The question for this part of the work was at what pressure the effective hole mass of ZnGa4HgS8 (C2) comes to 0.451 mₑ, within 0.004 mₑ. We answered it with revPBE calculations in GPAW. The structures used here were relaxed beforehand with PBE. The set of settings we were able to run comprises 0, 1.5, 3 and 6 GPa and nothing else.

We began at 0 GPa and obtained 0.499 mₑ.

Since the first result was too high and had come from a setting at the edge of the range, every remaining candidate lay on a single side of it. The search moved to 3 GPa, and this run gave 0.450 mₑ. That is close enough to the target of 0.451 mₑ, and no further runs were needed.